One at a time, candidates from 10 crystals of the CsCl type are calculated with vdW-DF-cx in VASP, until one shows a maximum zone-centre phonon frequency without LO shift of 218.92 cm⁻¹ within 8.00 cm⁻¹.

Already available for all candidates is the mean atomic mass, listed here:

| candidate | mean atomic mass (u) |
|---|---|
| AlRu | 64 |
| TaRu | 141 |
| NiMo | 77 |
| ZrRu | 96 |
| AlCo | 43 |
| AlNi | 43 |
| GaRu | 85 |
| MnAl | 41 |
| AlIr | 110 |
| FeNi | 57 |

Among crystals of the CsCl type, a higher mean atomic mass has mostly gone with a lower maximum zone-centre phonon frequency without LO shift in earlier results, and the search uses this as a guide.

1. The first candidate is NiMo, with a maximum zone-centre phonon frequency without LO shift of 69.41 cm⁻¹.
2. Since the value is too low, the search turns to a lower mean atomic mass, choosing AlCo (43 u). It gives 338.49 cm⁻¹.
3. A straight line through the last two results puts the target at a mean atomic mass of about 58 u. Among the crystals left, FeNi comes nearest, at 57 u, and gives 213.93 cm⁻¹.

With this result the target is met, and the search among the crystals is complete.